### Finding the biaxial strain in the (0001) plane that gives HfTa4C5 (R-3m) a chosen density

We look for the biaxial strain in the (0001) plane that brings the density of HfTa4C5 (R-3m) to 14.254 g/cm³ within 0.020 g/cm³, using PET-OMAD-S in UPET. The set of possible settings consists of -1, -0.5, 0, +0.5 and +1 % and nothing in between.

We begin with 0 %. The result is 14.319 g/cm³. The current result is too high. We use the fact that stretching a crystal usually lowers its density and choose +1 % as the next setting. This run gives 14.165 g/cm³. The linear estimate from the last two runs points to about +0.42 %. We run at +0.5 %, the closest available setting, and obtain 14.242 g/cm³. This matches the target 14.254 g/cm³ within the tolerance, so no further run is needed. The search uses three runs.